Calculations with r2SCAN in the unnamed code are used to search 14 crystals that contain oxygen for a mean nearest-neighbour distance of 2.8108 Å, within 0.0200 Å. One candidate is calculated at a time. Known values of the mean atomic mass for the candidates are as follows.

<table>
<tr><th>candidate</th><th>structure</th><th>mean atomic mass (u)</th></tr>
<tr><td>SnO2</td><td>P2_1/c</td><td>50.24</td></tr>
<tr><td>Hf2Sn3O10</td><td>Cmmm</td><td>58.21</td></tr>
<tr><td>KClO3</td><td>P2_1/m</td><td>24.51</td></tr>
<tr><td>RhIrO4</td><td>Cmmm</td><td>59.85</td></tr>
<tr><td>Cu4SeO</td><td>P-43m</td><td>58.19</td></tr>
<tr><td>TiSnPb2O6</td><td>P4mm</td><td>67.70</td></tr>
<tr><td>ZnTe2O5</td><td>Pbcn</td><td>50.07</td></tr>
<tr><td>Ba3Sr3GaBiO2</td><td>P-4m2</td><td>98.56</td></tr>
<tr><td>La5YO9</td><td>Cm</td><td>61.83</td></tr>
<tr><td>TiPbBi2O6</td><td>Pmm2</td><td>76.90</td></tr>
<tr><td>BaSr3Nb2Al2O12</td><td>I4mm</td><td>41.60</td></tr>
<tr><td>HfAl2PbO6</td><td>R32</td><td>53.56</td></tr>
<tr><td>MgSnB2O6</td><td>R-3</td><td>26.06</td></tr>
<tr><td>HfPbO3</td><td>P4mm</td><td>86.74</td></tr>
</table>

Within crystals that contain oxygen, earlier results show a larger mean nearest-neighbour distance for most of those with a higher mean atomic mass. This serves as a guide in choosing among the candidates.

The initial candidate is HfPbO3, which gives 2.1371 Å. To raise the result, the next crystal has a higher mean atomic mass: Ba3Sr3GaBiO2, at 98.56 u. Its calculation gives 2.8205 Å. The crystal sought has thus been found after two runs.